Which pressure gives Ba2SrO3 (P-3m1) the mean nearest-neighbour distance we want?

At which pressure does the mean nearest-neighbour distance of Ba2SrO3 (P-3m1) reach 2.691 Å, within 0.002 Å? We answer this with PW91 calculations in GPAW. The settings you can choose from are 0, 1, 2, 3 and 4 GPa, and nothing in between can be run.

At 0 GPa, the first calculation gives 2.713 Å. We move to 2 GPa, since the value so far is too high and pressure usually brings the atoms closer together. This run gives 2.690 Å.

This lies within the tolerance of the target, so no further runs are needed. By interpolation, the setting for exactly 2.691 Å is about 1.91 GPa.